Which thickness of a film with (100) faces gives Mg5Te3Se2 (C2/m) a minimum direct gap of 3.18 eV, within 0.03 eV? Calculations with PBE0@PBE in GPAW will tell us. Before any of these calculations, the crystal structures had been relaxed with r2SCAN, which is another method. Here the choice is fixed in advance: a run is possible at 4.6, 9.2, 13.7 and 18.3 Å and at no other setting.

The first run, at 13.7 Å, gives 2.64 eV. Too low, then. With a single point there's no telling which direction helps, so we try 18.3 Å and get 2.55 eV. That step went the wrong way, so we go to the other side, 9.2 Å, and get 3.02 eV. The last step helped, but only partly, so we push on to 4.6 Å and get 3.17 eV. So we are within the tolerance of the target and can stop here.